# Solving for the strain along [0001] under uniaxial stress at which GaAgO2 (R-3m) reaches a target density

Task: find the strain along [0001] under uniaxial stress that brings the density of GaAgO2 (R-3m) to 7.26 g/cm³. The result may deviate by 0.01 g/cm³. We compute with r2SCAN in VASP. The search is limited to the settings -0.8, 0, +0.8 and +1.6 %.

The search begins at 0 %. This gives 7.23 g/cm³.

The value so far is too low. We know that stretching a crystal usually lowers its density. The next setting is therefore −0.8 %. It gives 7.26 g/cm³. This is close enough. The search is complete after two runs.